The task is to find, among 11 crystals of space group Pmmm that contain indium, a crystal whose density is 5.705 g/cm³ within 0.200 g/cm³. Each candidate is calculated in turn with PBE, using VASP. Known values of the mean atomic mass for the candidates are listed here.

| candidate | mean atomic mass (u) |
|---|---|
| InH3 | 29.5 |
| Al2InN3 | 35.1 |
| GaInO2 | 54.1 |
| CaInH | 52.0 |
| InCd3O | 93.6 |
| InBiO | 113.3 |
| ErInC | 98.0 |
| Ga5InP6 | 54.1 |
| NaInTe | 88.5 |
| In | 114.8 |
| In3SbAs2 | 102.7 |

Earlier results for crystals of space group Pmmm that contain indium show that those with a higher mean atomic mass mostly have a higher density. This guides the choice of the next candidate.

We start with InH3 and obtain 3.069 g/cm³. Too low, so we move to a higher mean atomic mass. For NaInTe, with 88.5 u, the result is 3.384 g/cm³. The result is too low. With a higher mean atomic mass of 114.8 u, In is next and gives 5.614 g/cm³. Its value matches the target of 5.705 g/cm³ within the tolerance, so this is the crystal we were looking for.